Finding the biaxial strain in the (001) plane for a target volume per atom in Mg4CuSe5 (I4/mmm)

At which biaxial strain in the (001) plane does the volume per atom of Mg4CuSe5 (I4/mmm) come to 19.23 Å³, within 0.03 Å³? This is answered with calculations in VASP, using PBEsol. We can run calculations at the following settings only: -0.75, 0, +0.75 and +1.5 %.

At +0.75 %, the first run gives 19.63 Å³. The current value is too high. From physics, stretching a crystal usually gives it more volume. The search therefore moves to -0.75 %. This run gives 19.23 Å³. This value is close enough to 19.23 Å³. The search ends after two runs.